Progress on matching a set effective hole mass among crystals of four elements

Using revPBE in SIESTA, we searched among 13 crystals of four elements for one whose effective hole mass is 2.09 mₑ, allowing a deviation of 0.10 mₑ, and calculated the candidates one by one. All calculations start from structures that had previously been relaxed with PBEsol.

For each of the candidates, the band gap is available from previous calculations, as shown below.

```
candidate	structure	band gap (eV)
Pb4TeSe2S	P4mm	0.4
Sc2AlIn2N5	R3m	1.0
SrLi2Nb2O7	I4/mmm	1.5
YSc4In3N8	Pm	1.2
Y2SiGeO7	Cm	4.7
ZrHf2Si3O12	P1	4.9
LaYAl2O6	P4/mmm	3.2
Sc2GaIn2N5	R3m	1.1
BaAl2SnO6	I-42m	0.9
ZrTiPb2O6	Amm2	2.2
Mg3AlInO6	R3m	1.8
Mg8ZnCdO10	C2/m	2.9
Y2Sc2InN5	Cm	1.0
```

The selection was guided by the trend seen earlier for crystals of four elements, in which a larger band gap mostly comes with a larger effective hole mass.

For ZrHf2Si3O12, the first candidate, the effective hole mass turned out to be 2.44 mₑ. That was higher than wanted, so the search continued with Y2SiGeO7, which has a smaller band gap at 4.7 eV. Its result was 3.07 mₑ. The calculation for Y2SiGeO7 did not follow the rule of thumb and led away from the target, so the band gap cannot be the whole story. We pressed on with the remaining candidates. Since the value lay above the target, the next candidate was Mg8ZnCdO10, which has a smaller band gap of 2.9 eV, and its calculation returned 2.03 mₑ. This is the crystal that was sought, so the search ended here after three runs.